Among 15 crystals that contain barium, we look for a mean nearest-neighbour distance of 4.2141 Å, allowing a tolerance of 0.0600 Å. The mean nearest-neighbour distance is computed with PBE in Quantum ESPRESSO, one candidate at a time.

The following table gives the mean atomic mass, which is known for all candidates.

| candidate | structure | mean atomic mass (u) |
|---|---|---|
| Ba3Ti2SnO9 | Cmmm | 51.4 |
| Ba3Ca | Fm-3m | 113.0 |
| BaC8 | Fddd | 25.9 |
| BaCrSb2 | I4/mmm | 108.2 |
| Ba3Ti2TaO9 | P4/mmm | 55.5 |
| BaSb2O6 | P-31m | 53.0 |
| BaSrV2O6 | P-6m2 | 42.3 |
| BaCa2Ti3O9 | Cmmm | 33.7 |
| Ba2YBiO6 | Fm-3m | 66.9 |
| BaSrH4 | P4/mmm | 38.2 |
| BaSrMn2O6 | Fm-3m | 43.1 |
| BaTi2SnO6 | I4mm | 44.8 |
| BaLaBi | Imm2 | 161.7 |
| BaMn4O8 | R-3m | 37.3 |
| Ba2SnPbO6 | P4/mmm | 69.7 |

Earlier results for crystals that contain barium show that those with a higher mean atomic mass mostly have a larger mean nearest-neighbour distance. This tendency guides the choice among the candidates.

For BaMn4O8, the first candidate, the mean nearest-neighbour distance comes out as 1.9973 Å. The value falls short of the target, so we turn to a higher mean atomic mass and calculate Ba3Ca (113.0 u), which yields 4.2066 Å. This crystal is therefore the one that was sought, and the search ends after two runs.